**Step by step: reaching a chosen change in volume per atom in AlAs (zinc blende) by changing the pressure**

Using PBEsol in SIESTA, we calculate the change in volume per atom of AlAs (zinc blende) at several settings of the pressure, looking for the one that gives −4.537 % within 0.300 %. Runs are available at 1.5, 3, 4.5 and 6 GPa and at no other settings.

The first run, at 4.5 GPa, gives −5.492 %. The value is below the target, but a single run does not show the direction. A second run at 6 GPa gives −7.032 %.

The straight line through our last two points crosses the target near 3.6 GPa. Running at 3 GPa, the closest setting, gives −3.825 %. This search does not succeed. The neighbouring settings 3 GPa and 4.5 GPa give results on either side of the target of −4.537 %, but both are outside the tolerance. The closer result belongs to 3 GPa, at −3.825 %. Joining the two results with a straight line, we would expect the target at about 3.6 GPa.